Candidates come from a set of 10 crystals of space group Imm2 that contain bromine, and PBEsol calculations in GPAW 26.7.0 give the band gap of each in turn until one reaches 0.759 eV, within 0.030 eV.

From earlier calculations, the formation energy of every candidate is already known:

| candidate | formation energy (eV/atom) |
|---|---|
| CsRbPdBr5Cl | -1.184 |
| CsKAgBiI5Br | -1.033 |
| Ag5IBrCl3 | -0.380 |
| CsRbSnIBr5 | -1.350 |
| CsRbPdBr5F | -1.299 |
| CsRbTl2BrCl5 | -1.331 |
| CsRbGa2BrCl5 | -1.448 |
| CsRbPdBrCl5 | -1.259 |
| Cs2SnI4Br2 | -1.236 |
| K2OsBr2Cl4 | -1.157 |

The search draws on earlier results for crystals of space group Imm2 that contain bromine, which show that a higher formation energy mostly comes with a smaller band gap. A calculation on CsRbTl2BrCl5 opens the search and returns 0.641 eV. The result lies below the target. We move to a lower formation energy and take CsRbGa2BrCl5 (-1.448 eV/atom), which yields 1.113 eV. A straight line through the last two results puts the target at a formation energy of about -1.360 eV/atom. Of the remaining candidates, CsRbSnIBr5 comes nearest (-1.350 eV/atom) and gives 0.773 eV. That identifies the crystal in question, which ends the search after three runs.